# Screening crystals that contain yttrium for minimum direct gap

Among 16 crystals that contain yttrium, which has a minimum direct gap of 7.312 eV, within 0.200 eV? We calculate the minimum direct gap for one candidate after another with PBE0@PBE in GPAW 26.7.0. Before the calculations, each structure was relaxed using PBEsol. The candidates and their known mean atomic masses:

```
candidate,structure,mean atomic mass (u)
KYHf2Se6,Amm2,95.88
Y3AlGa2N6,Cm,43.10
YTlTe2,R-3m,137.12
YAlN2,P3m1,35.98
Cs2LiYCl6,Fm-3m,57.44
YTaGe2O6,Fm-3m,51.11
La3YO6,Cm,60.16
LaYO3,P2_1/m,55.16
LaYAl2O6,R32,37.78
YAlO3,R-3c,32.78
Sr2YTaF12,C222,42.07
YAlO3,Pnma,32.78
YAlIn2N4,Pm,50.19
KYO2,R-3m,40.00
Y2AlGaN4,P3m1,41.32
YAlO3,R3,32.78
```

Earlier results for crystals that contain yttrium show that those with a higher mean atomic mass mostly have a smaller minimum direct gap. This guides the choice of the next candidate. A first calculation, for KYHf2Se6, yields a minimum direct gap of 2.361 eV. The result falls short of the target. We therefore choose YAlO3 (R-3c), whose mean atomic mass is lower (32.78 u), and obtain 7.817 eV. From the last two results, a linear estimate gives a mean atomic mass of roughly 38.62 u. Among the candidates left, LaYAl2O6 is nearest with 37.78 u. The result is 7.447 eV. The result meets the target of 7.312 eV, so this is the crystal that was looked for.